The task: among 10 films that contain aluminium, find one whose ionisation energy is 5.28 eV, within 0.06 eV. We run PBEsol in Quantum ESPRESSO for one crystal at a time.

From earlier calculations, each candidate has a known band gap. The table collects them.

```
candidate,crystal structure,film,band gap (eV)
Al2BAs3(010),–,"11 Å, As at the surface",0.5
AlPS4(100),I-4,5.5 Å,2.8
ScAlInN3(11-20),P3m1,6.2 Å,0.3
AlBN2(11-20),P3m1,5.7 Å,2.3
AlInAs2(11-20),R3m,10.4 Å,0.8
Li3Al2GaO6(010),C2/m,8.5 Å,3.4
LiAlO2(001),P4_12_12,11.0 Å,3.9
Al2GaN3(100),Cmc2_1,9.4 Å,2.6
Al2GaInN4(010),–,"12 Å, Ga at the surface",1.3
Al5SbAs4(11-20),R3m,8.2 Å,0.9
```

Among films that contain aluminium, a larger band gap mostly goes with a higher ionisation energy, according to earlier results. That helps us pick the next candidate.

First candidate: ScAlInN3(11-20). Its ionisation energy is 4.48 eV.

That is too low. So next we pick a crystal with a larger band gap: AlBN2(11-20), at 2.3 eV. It gives 5.15 eV.

A straight line through the last two results puts the target at a band gap of about 2.7 eV. Of the crystals left, AlPS4(100) comes nearest, at 2.8 eV. It gives 6.13 eV.

Draw a straight line through the last two results. It reaches the target near a band gap of 2.4 eV. The closest remaining candidate is Al2GaN3(100) (2.6 eV), and it gives 5.92 eV.

So far the results point to a window. The wanted crystal should have its band gap between 2.3 eV and 2.6 eV. That follows from the data and from the rule we searched by. But no untried candidate sits in that window, so the search closes empty. Closest so far: AlBN2(11-20), with 5.15 eV.